## Finding a target shear modulus among crystals that contain vanadium

Which of 11 crystals that contain vanadium has a shear modulus of 52.39 GPa, within 8.00 GPa? The shear modulus is calculated with PET-OMat-S in UPET, one candidate at a time.

Earlier calculations give the formation energy of each candidate:

| candidate | formation energy (eV/atom) |
|---|---|
| VCoSi2 (P4/mmm) | −0.341 |
| NbV3Si4 (Pmmm) | −0.290 |
| Ta5VC3N3 (Imm2) | −0.695 |
| VWN2 (Pmma) | −0.688 |
| Zr2Ti2VN5 (Imm2) | −1.579 |
| VWN2 (Imm2) | −0.822 |
| Ta2NbV3N6 (P-6) | −1.082 |
| VWN2 (P3m1) | −0.752 |
| VNiPt (Imm2) | −0.431 |
| V3Al3Bi2Sb (C2) | 0.162 |
| VOsSb (half-Heusler) | −0.067 |

For crystals that contain vanadium, a higher formation energy has mostly gone with a lower shear modulus in earlier results. The choice is guided by that.

First up: VNiPt, with a shear modulus of 94.62 GPa. Too high. Turning to a higher formation energy, the next candidate is VOsSb (−0.067 eV/atom), which gives 24.98 GPa. Drawing a straight line through the last two points suggests a formation energy of roughly −0.210 eV/atom, so NbV3Si4 (−0.290 eV/atom) is next. It gives 66.40 GPa. Between −0.290 eV/atom and −0.067 eV/atom is where the formation energy of the wanted crystal should lie, judging by the results so far and the rule used for the search. No untried candidate lies in that range, so the search ends without a result. The closest value, 66.40 GPa, belongs to NbV3Si4.